**The band gap of GaAgTe2 (I-42d) as a function of pressure**

For GaAgTe2 (I-42d), the band gap depends on the pressure. We look for the setting that gives 0.301 eV, within 0.007 eV, using PBEsol in VASP. Only a fixed set of settings can be run: 0, 0.5, 1 and 2 GPa.

We start at 0 GPa. The result is 0.271 eV.

The opening run, at one extreme of the settings, fell short of the target. Because of this, only settings on one side are left. We try 1 GPa next and obtain 0.338 eV.

The last two runs define a straight line. It meets the target at about 0.45 GPa, so we take the nearest setting, 0.5 GPa. The result is 0.305 eV.

That value is near enough to the target, so we stop after three runs.